To find the biaxial strain in its plane for which the band gap of MoSeS (single layer) equals 1.70 eV within 0.01 eV, we run a series of PBEsol calculations in GPAW 26.7.0. The choice is restricted to the settings -1, 0, +1 and +2 %, since runs are possible at these values only.

At 0 %, the starting point, the result is 1.68 eV. The result lies below the target. To learn which way to go, we add a run at -1 %, which gives 1.70 eV. Since this lies within the tolerance, no further runs are needed.